For TiPdPt2Si4 (Pm), we search for the biaxial strain in the (001) plane that gives a mean nearest-neighbour distance of 2.478 Å, within 0.001 Å. Each run uses PET-OMat-S in UPET 0.3.1. The workflow accepts only -4.5, -3, -1.5 and 0 % as settings, so the answer has to come from this list.

We begin with 0 %, which gives 2.482 Å. The current value is too high. Physics tells us that stretching a crystal usually moves its atoms apart. On that basis we pick −1.5 % next and get 2.478 Å. That is within the tolerance, so no further runs are needed.